## Dependence of the density of Zn2In2O5 (P6_3/mmc) on biaxial strain in the (0001) plane

For Zn2In2O5 (P6_3/mmc), the biaxial strain in the (0001) plane is sought at which the density equals 6.01 g/cm³, with a tolerance of 0.01 g/cm³. The values are obtained from calculations with MACE-MPA-0 in MACE. Calculations can be performed only at the following settings: 0, +1, +2 and +3 %.

An initial calculation at +1 % yields 5.94 g/cm³. The result so far is too low. The relation that stretching a crystal usually lowers its density determines the side on which the search continues, and the calculation at 0 % yields 6.01 g/cm³. The value falls within the accepted tolerance, which brings the search to an end after two runs.